### Screening films that contain aluminium for a target ionisation energy

The search covers 14 films that contain aluminium and looks for an ionisation energy of 5.22 eV within 0.04 eV. Each candidate is calculated in turn with PBE in the unnamed plane-wave code.

Each candidate's band gap, as obtained in earlier calculations, is given here.

| candidate | crystal structure | film | band gap (eV) |
|---|---|---|---|
| AlGaIn2P4(010) | Cm | 10.1 Å | 1.152 |
| Al3In3Sb2AsP3(10-10) | P31m | 6.3 Å | 0.585 |
| AlGa2In2Sb5(11-20) | R3m | 4.5 Å | 1.092 |
| Al3Ga3Sb2As4(010) | Cm | 12.5 Å | 0.653 |
| AlGaO3(11-20) | R-3 | 9.9 Å | 2.234 |
| Al2CS(11-20) | R3m | 8.7 Å | 0.625 |
| Al2BiAs(11-20) | P3m1 | 8.6 Å | 1.030 |
| ScAlGaN3(010) | C2/c | 4.6 Å | 0.864 |
| AlBSb2(11-20) | R3m | 8.1 Å | 0.401 |
| ScAlMgO4(11-20) | R3m | 8.2 Å | 3.594 |
| Al9SbAs2N6(100) | – | 10 Å, Sb at the surface | 1.338 |
| Al2InN3(11-20) | – | 10 Å, In at the surface | 1.132 |
| AlGaPN(11-20) | R3m | 7.0 Å | 0.693 |
| AlN(110) | zinc blende | 12.4 Å | 2.661 |

Earlier results for films that contain aluminium indicate that those with a larger band gap mostly have a higher ionisation energy, and the search uses this.

The first candidate is Al2CS(11-20), with an ionisation energy of 4.59 eV.

Too low. A candidate with a larger band gap is next, AlGaIn2P4(010) (1.152 eV), which gives 5.37 eV.

From a straight line through the last two runs, the target lies near a band gap of 1.051 eV. Al2BiAs(11-20) (1.030 eV) is nearest among the rest and gives 4.70 eV.

Since the value is too low, the next candidate is Al2InN3(11-20), whose band gap is larger (1.132 eV). Result: 5.21 eV.

The search stops here, since this crystal matches 5.22 eV.